Problem: at which strain along [111] under uniaxial stress does the volume per atom of SiC (zinc blende) reach 10.43 Å³, within 0.02 Å³? I answer this with LDA calculations in GPAW. I can only carry out calculations at 0, +1.5, +3 and +4.5 % and at no other setting.

At 0 % I obtain 10.18 Å³. The result is too low. I know that stretching a crystal usually gives it more volume, so the next setting is +3 %. It gives 10.43 Å³. The result lies within the tolerance, and I end the search.